We searched for the strain along [100] under uniaxial stress that brings the transverse strain of ZrHfN2 (P4/mmm) to −0.576 % within 0.060 %, using r2SCAN in VASP 6.6.1. No setting other than -2, -1, +1 and +2 % can be run.

Starting at +1 %, we obtain −0.281 %. +2 % is run next, because the value is too high and a crystal that is stretched in one direction usually shrinks across it. It gives −0.555 %. That matches −0.576 % within tolerance, so the search stops here, after two runs.